# Tuning the lattice parameter a of CoNi2Si6 (Immm) through the pressure

The lattice parameter a of CoNi2Si6 (Immm) should come to 3.7740 Å, within 0.0030 Å. I searched for the pressure that does this, using MACE-MPA-0 in MACE 0.3.16. Keep in mind that the settings are limited to 0, 2.5, 5 and 10 GPa.

At 0 GPa, the result was 3.8313 Å. We are too high at this point. It is known that pressure usually shortens the lattice parameters. That points to 2.5 GPa, which gives 3.8145 Å. Drawing a straight line through the last two points gives about 8.5 GPa. The closest I could run was 10 GPa, which gave 3.7724 Å. This lies within the tolerance of the target. The search took three runs.